# Biaxial strain in the (11-20) plane needed for a chosen strain normal to the plane in BaTiO3 (R3m)

We look for the biaxial strain in the (11-20) plane at which BaTiO3 (R3m) has a strain normal to the plane of -0.67 %. A deviation of up to 0.08 % is accepted. Each run is a TPSS calculation with VASP. Runs are only possible at -1.6, -0.8, +0.8 and +1.6 %.

We start at -1.6 %. The result is 0.89 %. So far the result is too high. From physics, a crystal that is stretched in a plane usually gets thinner across it. The next setting is chosen on the side this points to. +0.8 % gives -0.32 %. Drawing a straight line through the last two results gives about +1.49 %. The next run is at +1.6 %, the nearest option. The result is -0.67 %. That is within the tolerance of the target. The search ends here.